# InS (P-6m2): setting the density by changing the biaxial strain in the (0001) plane

At which biaxial strain in the (0001) plane does the density of InS (P-6m2) reach 4.743 g/cm³, within 0.010 g/cm³? Calculations with PBE+D3(BJ) in VASP answer this. Only the values -1.5, 0, +1.5 and +3 % can be sampled in the calculations.

The first run, at +1.5 %, gives 4.575 g/cm³. The value is too low at this point. We moved to 0 %, since stretching a crystal usually lowers its density. The new value is 4.658 g/cm³.

The last two runs, joined by a straight line, point to about −1.5 %. At −1.5 %, the nearest available setting, the result is 4.745 g/cm³. This is within the tolerance of the target. The search ends here.